This experiment searches 10 crystals of space group R32 for a formation energy of -2.32 eV/atom, with a tolerance of 0.07 eV/atom. The formation energy of each candidate is obtained separately with SevenNet-0 in SevenNet 0.13.0.

Values of volume per atom from earlier calculations are given for all candidates in the table below.

| candidate | volume per atom (Å³) |
|---|---|
| GaInO3 | 11.6 |
| ScInO3 | 12.7 |
| CdSnO3 | 13.5 |
| LaYAl2O6 | 10.8 |
| InBiO3 | 15.1 |
| SrSc2ZrO6 | 13.0 |
| MgTiO3 | 10.5 |
| Al2GaInO6 | 10.2 |
| SnSiO3 | 11.0 |
| Nb3Pt2Mo3 | 16.7 |

Among crystals of space group R32, earlier calculations indicate that a larger volume per atom usually goes with a higher formation energy, and the search is guided accordingly.

1. The search starts with GaInO3, which gives -1.68 eV/atom.
2. Above target. Next: Al2GaInO6, smaller volume per atom (10.2 Å³). Result: -2.30 eV/atom.

This crystal meets the target of -2.32 eV/atom, which concludes the search after two runs.